# Biaxial strain in the (010) plane and the in-plane stress of Si3SnO8 (Immm)

Calculations with PBEsol in VASP are used to determine the biaxial strain in the (010) plane at which Si3SnO8 (Immm) has an in-plane stress of −11.61 GPa, within 2.00 GPa. Calculations are available only at -3, -1.5, +1.5 and +3 %, so the question can be answered only for these settings.

A first calculation is made at +3 % and gives 16.31 GPa.

As the result is too high and more stretching needs more tensile stress, the search moves to +1.5 %. That run gives 8.51 GPa.

According to a linear estimate from the last two runs, the target lies at about −2.4 %. A run at the nearest available setting, −3 %, gives −22.91 GPa.

From a straight line through the latest two points, the target is expected at about −1.4 %. The next run therefore uses −1.5 %, the closest available setting, and yields −10.95 GPa.

In total four runs were needed, as this result falls within the tolerance.